**Searching films with (100) faces for one with the wanted work function**

My goal was to find, among 12 films with (100) faces, one whose work function comes to 3.912 eV within 0.040 eV. I ran PBE calculations in CP2K 2026.2 for one candidate at a time. Earlier calculations give the mean nearest-neighbour distance for each candidate, as follows:

```
candidate           crystal structure                    film  mean nearest-neighbour distance (Å)
PdIrGe(100)                    P4/nmm                   9.7 Å                                2.479
IrO2(100)                      rutile                  11.4 Å                                1.967
TiNiSi2(100)                        –  8 Å, Ti at the surface                                2.400
OsB2(100)                        Pmmn                   4.3 Å                                1.878
Ir5S2O8(100)                        –  11 Å, S at the surface                                2.005
Cu2Pd5(100)                      C2/m                  16.4 Å                                2.650
Ni3Pd5Pt2Ge10(100)                  –  9 Å, Pt at the surface                                2.474
RuAs2(100)                       Pnnm                  13.7 Å                                2.438
ZrSiS(100)                     P4/nmm                  12.4 Å                                2.575
ZrNiSi2(100)                   Pmn2_1                   9.6 Å                                2.437
PdSn2Pb2(100)                    P2/c                  12.0 Å                                2.868
NiSi(100)                        Pnma                  10.3 Å                                2.290
```

For films with (100) faces, previous results suggest that a larger mean nearest-neighbour distance tends to mean a smaller work function, and I picked candidates accordingly.

The first crystal I calculated was IrO2(100), which gave 6.155 eV. That was too high. I tried PdSn2Pb2(100) next, with a mean nearest-neighbour distance of 2.868 Å, which is larger, and found 3.939 eV. So this is the crystal I was looking for, and I stopped after two runs.